Search over strain along [010] under uniaxial stress for a target transverse strain of WMoSe4 (Pmmn)

Target: a transverse strain of -0.049 % for WMoSe4 (Pmmn), within 0.006 %. Parameter: strain along [010] under uniaxial stress. Method: PBE+D3(BJ) in the unnamed code. Settings other than -1, -0.5, +0.5 and +1 % cannot be run.

At -1 %, the calculated value is 0.061 %. So far the value is too high. It is known that a crystal that is stretched in one direction usually shrinks across it. The next setting is therefore -0.5 %, which gives 0.029 %. A linear estimate from the last two points puts the target near +0.72 %. The run at +0.5 %, the closest available setting, gives -0.027 %. A straight line through the last two runs reaches the target at about +0.89 %. The nearest available setting is +1 %, which gives -0.051 %. This meets the target of -0.049 % within the tolerance, and the search stops here.